The task is to find the biaxial strain in the (001) plane at which FeS2 (Pnnm) has a density of 4.992 g/cm³, to within 0.020 g/cm³. The calculations use r2SCAN in VASP. The data set covers the settings -2, -1, 0, +1 and +2 % and no others.

The first run, at 0 %, gives 4.928 g/cm³. The value so far is too low. Since stretching a crystal usually lowers its density, the next setting to try is -2 %, which gives 5.083 g/cm³. A straight line through the last two runs reaches the target at about -0.8 %. The nearest available setting is -1 %, which gives 5.005 g/cm³. The value is within the tolerance, which completes the search after three runs.